At which biaxial strain in the (001) plane does the density of CeZrNi4 (F-43m) reach 8.85 g/cm³, within 0.01 g/cm³? We answer this with calculations using PET-OMat-S in UPET 0.3.1. Runs are available at -3, -2, -1 and 0 % and at no other settings.

The first run, at 0 %, gives 8.71 g/cm³. It helps to recall that stretching a crystal usually lowers its density. With the value too low, this points us toward −1 %, which gives 8.78 g/cm³.

Drawing a straight line through the last two results, we expect the target near −2.0 %. We run at −2 %, the closest setting we can use, and get 8.85 g/cm³. This result is close enough to the target, so the search stops after three runs.